**Strain along [110] under uniaxial stress required for a target band gap in HfO2 (P4_2/mnm)**

The question is which strain along [110] under uniaxial stress brings the band gap of HfO2 (P4_2/mnm) to 5.835 eV, within 0.006 eV. Calculations with HSE06@PBE in GPAW answer it. The calculations use structures relaxed earlier with PBEsol. The available settings are limited to 0, +1, +2 and +3 %.

At +2 % the result is 5.754 eV. This is below the target. To find which way to go, a second run follows at +3 %. It gives 5.713 eV. The last two runs, joined by a straight line, put the target near 0.0 %. The run at 0 %, the closest setting available, gives 5.838 eV. This meets the target of 5.835 eV within tolerance, so no further runs are needed.

The table gives every run in chronological order.

| strain (%) | band gap (eV) |
|---|---|
| 2 | 5.754 |
| 3 | 5.713 |
| 0 | 5.838 |